# Screening crystals that contain hydrogen by band gap

Calculations with LDA in GPAW 26.7.0, made for one candidate at a time, are to find which of 13 crystals that contain hydrogen has a band gap of 5.04 eV, within 0.20 eV. The structures entering these calculations are those obtained earlier by relaxation with PBE+D3(BJ). The mean atomic mass of each candidate is already known and is listed below.

<table>
<tr><th>candidate</th><th>mean atomic mass (u)</th></tr>
<tr><td>ScHS2 (Cmc2_1)</td><td>27.5</td></tr>
<tr><td>K2CaH2Cl2 (P4/mmm)</td><td>27.3</td></tr>
<tr><td>LuCuH2F2 (R3m)</td><td>46.4</td></tr>
<tr><td>Mg4H2O5 (P-3m1)</td><td>16.3</td></tr>
<tr><td>PH4F (P6_3mc)</td><td>9.0</td></tr>
<tr><td>AlAuH4 (Cmmm)</td><td>38.0</td></tr>
<tr><td>CaMgH4O4 (C2/m)</td><td>13.2</td></tr>
<tr><td>NaBH4O4 (P2_1/c)</td><td>10.2</td></tr>
<tr><td>LiH2N (I-4)</td><td>5.7</td></tr>
<tr><td>MgCdH4O4 (C2/m)</td><td>20.5</td></tr>
<tr><td>Li2PH2Cl (Amm2)</td><td>13.7</td></tr>
<tr><td>Ag2PH2Cl (Amm2)</td><td>47.4</td></tr>
<tr><td>CdH2O2 (P-3m1)</td><td>29.3</td></tr>
</table>

Among crystals that contain hydrogen, a higher mean atomic mass has mostly gone together with a smaller band gap in earlier results, and the choice of candidates follows this trend.

1. The search starts with Ag2PH2Cl, which gives 0.00 eV.
2. Since the value is too low, NaBH4O4 is chosen next for its lower mean atomic mass of 10.2 u. It yields 4.86 eV.

The search ends with NaBH4O4, whose value of 4.86 eV lies within the tolerance, after two runs.